### Search among crystals of space group P1 that contain selenium for a given band gap

Which of 13 crystals of space group P1 that contain selenium has a band gap of 0.785 eV, within 0.100 eV? Runs with r2SCAN in VASP test one candidate at a time. Known values of formation energy from earlier calculations are given in the table for each candidate.

| candidate | formation energy (eV/atom) |
|---|---|
| Li8SeS3O16 | -1.98 |
| MgZnCd6Hg2Se10 | -0.72 |
| Cd4TeSeS2 | -0.70 |
| ZnCd6HgSe8 | -0.69 |
| ZnCu2GeTeSe3 | -0.38 |
| Na4Mg2SeS3 | -1.32 |
| TaNbSe5 | -0.61 |
| Cu2HgPbSeS3 | -0.29 |
| ZnCu2SnSe3S | -0.50 |
| Li2AlGaTeSe3 | -1.07 |
| MgZnCd2Se4 | -0.94 |
| In2CdSeS3 | -0.76 |
| Hf3TiSe8 | -1.28 |

Guide for the search: in earlier results for crystals of space group P1 that contain selenium, the band gap is mostly smaller where the formation energy is higher. First candidate: Cd4TeSeS2. Its band gap comes out at 0.955 eV. Too high. So the next candidate has a higher formation energy. This is ZnCd6HgSe8, at -0.69 eV/atom. Result: 0.874 eV. This crystal meets the target. The search is complete.